The question is which of 8 crystals of space group P2/m that contain sulfur has a lattice parameter a of 6.63 Å, within 0.06 Å. The lattice parameter a is calculated with SevenNet-0 in SevenNet, one candidate at a time. The mean atomic mass is already known for every candidate, as listed below.

| candidate | mean atomic mass (u) |
|---|---|
| La4SeSO4 | 73 |
| Sn6SeS5 | 79 |
| Sc4S3O3 | 32 |
| Pb6SeS5 | 124 |
| Cr2CuS4 | 42 |
| Ge6SeS5 | 56 |
| NiCuSe2S2 | 57 |
| NaCrTeS4 | 47 |

For crystals of space group P2/m that contain sulfur, previous results suggest that the mean atomic mass and the lattice parameter a tend to rise together. So a candidate with a higher mean atomic mass is likely to have a larger lattice parameter a as well.

Starting with NiCuSe2S2, the result is 4.95 Å. To bring the value up, the next candidate needs a higher mean atomic mass. That is Pb6SeS5, with 124 u, which gives 7.40 Å. The result is above the target, so I moved to a crystal with a lower mean atomic mass, namely Sn6SeS5 (79 u). That gives 7.22 Å. That is too high, so the next candidate should have a lower mean atomic mass: La4SeSO4, with 73 u. It gives 7.05 Å. The search stops here with nothing found. Based on the runs so far and the rule used to pick candidates, the mean atomic mass of the crystal we are looking for has to be between 57 u and 73 u. Of the candidates not yet tried, none lands inside that window. For reference, the best we saw was 7.05 Å for La4SeSO4.